### Density across crystals of space group C2/m: finding a crystal with a set value

Problem: which of 12 crystals of space group C2/m has a density of 6.9 g/cm³, within 0.2 g/cm³? The density is calculated for one candidate at a time with PBE in VASP 6.6.1.

We start from the mean atomic mass, which is known for all candidates:

```
candidate  mean atomic mass (u)
Pb8Te7Se                    164
Nb2V2WMo                     95
Hf2In2O7                     64
GeSb2Te4                    118
LaAlO3                       43
Al2Cu3                       49
Cu5Pd                        71
Fe6Co                        56
Sc2GaN3                      34
Ni4SiGe                      56
In                          115
Y6TaNbO14                    47
```

Among crystals of space group C2/m, earlier results show that the density is mostly higher where the mean atomic mass is higher. This rule guides the search.

Starting with Nb2V2WMo, the calculation gives a density of 9.6 g/cm³. To bring the value down, Sc2GaN3 is calculated (mean atomic mass 34 u, lower): 5.1 g/cm³. To bring the value up, the next candidate has a higher mean atomic mass: Cu5Pd (71 u). It returns 9.3 g/cm³. Drawing a straight line through the last two points suggests a mean atomic mass of roughly 50 u. We take Al2Cu3, with 49 u, and obtain 6.2 g/cm³. Too low, then. Next is Hf2In2O7, whose mean atomic mass of 64 u is higher, and it yields 6.8 g/cm³. This is the crystal we were looking for, so the search ends.